The aim is to find, among 10 crystals of space group P3m1, one with a density of 6.2 g/cm³ within 0.2 g/cm³. Candidates are calculated one after the other with PBEsol in VASP.

The following table lists the mean atomic mass of each candidate, which is already available.

| candidate | mean atomic mass (u) |
|---|---|
| GaAgTe2 | 108.20 |
| CuAgBrCl | 71.69 |
| Ni2AgRh | 82.04 |
| Mg5Cd3S8 | 44.70 |
| In3CuAg | 103.18 |
| Mg2HgAs2 | 79.81 |
| Si4Sn5Pb7 | 134.77 |
| In5AgAu6 | 155.32 |
| Ti2Ta2CN | 80.61 |
| Si2Sn3Pb3 | 129.24 |

The choice is guided by earlier results for crystals of space group P3m1, in which a higher mean atomic mass mostly coincides with a higher density.

For the first candidate, Ti2Ta2CN, the density comes out as 10.3 g/cm³.

The result exceeds the target. The next candidate therefore has a lower mean atomic mass: Mg5Cd3S8 (44.70 u), which gives 3.2 g/cm³.

A straight line through the last two results puts the target at a mean atomic mass of about 59.87 u. Of the remaining candidates, CuAgBrCl comes nearest (71.69 u) and gives 5.1 g/cm³.

Below the target, the search moves to a higher mean atomic mass and takes Mg2HgAs2 (79.81 u). This gives 6.2 g/cm³.

The crystal matches the target value 6.2 g/cm³ within the tolerance, which ends the search.